### Screening crystals that contain lanthanum for a chosen band gap

The question is which of 10 crystals that contain lanthanum has a band gap of 1.919 eV, within 0.200 eV. The band gap is calculated for one candidate at a time with PBEsol in CP2K. Each candidate comes with a known mean atomic mass, listed here.

```
candidate     structure  mean atomic mass (u)
LaTiAlSnO6        F-43m                 42.85
LaCdGe            P-6m2                107.98
NaLaO2             R-3m                 48.47
La2GaNi8Cu        P-6m2                 73.39
La2YAlO6            R-3                 48.97
LaFe2Ir2As12       C2/m                 90.24
LaInO3             P3m1                 60.35
LaIrGe3            I4mm                109.80
LaSe          rock salt                108.94
LaIn2BiO6         P-3m1                 67.35
```

Among crystals that contain lanthanum, earlier results indicate that a higher mean atomic mass usually goes with a smaller band gap. That trend is used to guide the search.

LaCdGe was calculated first and gives a band gap of 0.000 eV. As the result lies below the target, the search continues with La2GaNi8Cu, where the mean atomic mass is lower at 73.39 u, and obtains 0.000 eV. The result is too low, so a crystal whose mean atomic mass is lower comes next. That is LaTiAlSnO6 (42.85 u), which gives 1.876 eV. This is the crystal we were looking for, so the search stops here.